This section locates, by LDA calculations in GPAW, the strain along [0001] under uniaxial stress for which the minimum direct gap of Cd6TeSe3S2 (P31m) equals 0.508 eV within 0.006 eV. The crystal structures had been relaxed with PBEsol before these calculations. Calculations are available only at -1.2, 0, +1.2 and +2.4 %.

The calculation at 0 %, the starting point, gives 0.597 eV. The result lies above the target. To establish the direction, a second run at +2.4 % is needed, and it gives 0.505 eV. With this, the search for 0.508 eV is complete after two runs. By interpolating between the runs, we estimate that exactly 0.508 eV corresponds to about +2.32 %.